**Finding the share of In replaced by Al that gives Y2Sc3In3N8 (Pmm2) a chosen lattice parameter a**

The task is to find the share of In replaced by Al at which Y2Sc3In3N8 (Pmm2) has a lattice parameter a of 3.314 Å, within 0.009 Å, using PBE in the unnamed plane-wave code. The choice is limited to 0, 33.3, 66.7 and 100 %, since runs are possible only there.

The first result, at 100 %, is 3.128 Å. Too low at the end of the range: the first run leaves only one side to search. Running 66.7 % next gives 3.187 Å. The target is still further on, so 0 % comes next. It gives 3.314 Å. That lies close enough to the target of 3.314 Å, and the search stops here.